**Finding the biaxial strain in its plane that gives CrBrO (single layer) a target band gap**

For CrBrO (single layer), the biaxial strain in its plane is varied until the band gap reaches 0.614 eV within 0.007 eV. Each run is a PBE calculation in FLEUR. The geometries come from an earlier relaxation with PBEsol. At present, the runs are limited to -3, -1.5, 0, +1.5 and +3 %.

A first calculation at 0 % yields 0.634 eV.

This is too high, and one run does not show which way to go, so a second run follows at +3 %. It gives 0.668 eV.

A linear estimate from the previous two runs gives about -1.8 %. Next comes -1.5 %, the nearest available setting, with 0.599 eV.

Although the target of 0.614 eV lies between the results for -1.5 % and 0 %, no available setting reaches it within the tolerance. These two settings are neighbours. The closest result belongs to -1.5 %, at 0.599 eV, and interpolating linearly gives about -0.9 % for the target.

Each run mentioned so far is given below, in order of execution.

| strain (%) | band gap (eV) |
|---|---|
| 0 | 0.634 |
| 3 | 0.668 |
| -1.5 | 0.599 |